To identify which of 10 crystals that contain aluminium had a band gap of 3.641 eV within 0.100 eV, the candidates were calculated individually with HSE06@PBE in GPAW. These calculations were performed on structures relaxed in advance with PBEsol. For all candidates, the mean atomic mass was available beforehand. The values are listed below.

```
candidate          mean atomic mass (u)
KZr2AlO6 (P4/mmm)                 34.45
AlAgAs2P2 (C2)                    57.77
Mg2AlIn3O8 (R-3m)                 39.15
YAl2N3 (Cmc2_1)                   30.82
Al2GaSb2P (P3m1)                  66.36
Al6AsP5 (P-4m2)                   32.64
Al2GaAs3 (P3m1)                   58.08
Y3Al5N8 (Cm)                      32.11
NbAlO4 (P-42_1m)                  30.65
ZrAl2PbO6 (Imm2)                  44.84
```

Earlier results for crystals that contain aluminium showed that those with a higher mean atomic mass mostly had a smaller band gap, and this guided the choice of candidates. Y3Al5N8 was calculated first, and its band gap was found to be 3.033 eV. Being too low, the result led to the choice of NbAlO4, a crystal with a lower mean atomic mass of 30.65 u, which yielded 4.861 eV. The value lay above the target, so the search moved to a higher mean atomic mass. For YAl2N3, with 30.82 u, the calculation gave 3.609 eV. The value agreed with the target of 3.641 eV, so this crystal was taken as the one sought.